## A search of crystals of two elements for a given basal-plane product of resistivity and mean free path

The question to be answered is which of 10 crystals of two elements has a basal-plane product of resistivity and mean free path of 30.95 ×10⁻¹⁶ Ω m², within 0.90 ×10⁻¹⁶ Ω m². The basal-plane product of resistivity and mean free path is calculated for one candidate at a time with PBE+D3(BJ) in VASP. Earlier calculations provide the volume per atom for every candidate, as given in the following table.

| candidate | structure | volume per atom (Å³) |
|---|---|---|
| SbI2 | I4/mmm | 32.244 |
| GaAg | WC type | 16.761 |
| NbSe2 | R-3m | 21.305 |
| Ca2P | R-3m | 32.745 |
| VSe2 | R-3m | 19.213 |
| GeSe2 | CdI2 type | 22.224 |
| RhTe2 | CdI2 type | 23.238 |
| TaO2 | R3m | 12.434 |
| NiS | P4/nmm | 15.561 |
| TaSe2 | R-3m | 21.475 |

Among crystals of two elements, a larger volume per atom has mostly been found to go with a larger basal-plane product of resistivity and mean free path. The choice of candidates is guided accordingly. A first calculation is made for RhTe2, giving 10.26 ×10⁻¹⁶ Ω m². As the result is too low, Ca2P is taken next, its volume per atom of 32.745 Å³ being larger. The calculation gives 30.80 ×10⁻¹⁶ Ω m². This crystal is therefore the one sought, and the search is ended.